Search over biaxial strain in the plane normal to [111] for a chosen pressure in SnTe (rock salt)

The aim is to find the biaxial strain in the plane normal to [111] at which the pressure of SnTe (rock salt) reaches -0.6 GPa, to within 0.1 GPa. The pressure is calculated with LDA in the unnamed code. Calculations are available only at the following settings: -2.5, -2.08, -1.67, -1.25, -0.83, -0.42, +1.25, +1.67, +2.08 and +2.5 %.

The first run, at -0.83 %, gives 0.4 GPa. As the result to date is too high, and because stretching a crystal lowers the pressure in it, the search moves to +1.25 %. This gives -0.6 GPa. This value is acceptable, being within the tolerance, and the search concludes with two runs in all.